Which of 14 films with (11-20) faces has a surface energy of 0.724 J/m², within 0.100 J/m²? We calculate the surface energy for one candidate at a time. Each run uses r2SCAN in the unnamed code.

Earlier calculations give the mean nearest-neighbour distance of every candidate. These values are listed below.

| candidate | crystal structure | film | mean nearest-neighbour distance (Å) |
|---|---|---|---|
| Co2NiSi6(11-20) | P-3m1 | 5.7 Å | 2.279 |
| ZnInAsTe(11-20) | R3m | 6.4 Å | 2.523 |
| Si3C(11-20) | R3m | 6.6 Å | 1.975 |
| NbN(11-20) | NiAs type | 7.5 Å | 2.105 |
| HfTiCN(11-20) | R3m | 9.4 Å | 2.087 |
| Be3CdSeS3(11-20) | R3m | 9.0 Å | 2.155 |
| Ga2SbAs(11-20) | P3m1 | 10.6 Å | 2.486 |
| GaAlAs2(11-20) | P3m1 | 16.0 Å | 2.435 |
| NiS(11-20) | R3m | 18.8 Å | 2.215 |
| TiTaNbC3(11-20) | P3m1 | 9.3 Å | 2.128 |
| MnNiF6(11-20) | R-3 | 12.4 Å | 1.814 |
| TiSe(11-20) | NiAs type | 6.7 Å | 2.477 |
| WN(11-20) | WC type | 8.5 Å | 2.128 |
| NaLiCl2(11-20) | R-3m | 7.5 Å | 2.449 |

Earlier results for films with (11-20) faces show a trend. Those with a larger mean nearest-neighbour distance mostly have a lower surface energy. We use this to choose the next candidate.

Ga2SbAs(11-20) is calculated first. Its surface energy is 0.472 J/m². The result is below the target. The next candidate should have a smaller mean nearest-neighbour distance. We take GaAlAs2(11-20), whose mean nearest-neighbour distance is 2.435 Å. It gives 0.713 J/m². The result is close enough to the target. This crystal is the answer.